Which pressure gives Sc2AlGaO6 (P-6m2) the wanted band gap

At which pressure does Sc2AlGaO6 (P-6m2) have a band gap of 3.70 eV, within 0.02 eV? The calculations below, done with LDA in Quantum ESPRESSO 7.5, answer this. Settings other than 0, 4, 8, 12 and 16 GPa cannot be run.

The first setting is 16 GPa. The result is 3.80 eV.

With the first run at the limit of the range giving a value that was too high, every remaining setting lies on one side of it. Next in line was 12 GPa, which gave 3.70 eV.

The result is within the tolerance. The search is finished after two runs.